Target: a mean nearest-neighbour distance of 2.1713 Å for Sr2TiNbO6 (P4/mmm), within 0.0010 Å. Variable: biaxial strain in the (100) plane. Method: rev-vdW-DF2 in CP2K. The calculations can be done at 0, +1.5, +3 and +4.5 % and at no other setting.

The first run is at 0 %. It gives 2.1431 Å. Because stretching a crystal usually moves its atoms apart and the current value is too low, the next setting to try is +3 %. This yields 2.1620 Å. The last two runs define a straight line. It hits the target near +4.5 %. The run at +4.5 %, the nearest setting, gives 2.1715 Å. The tolerance is met. The search stops here.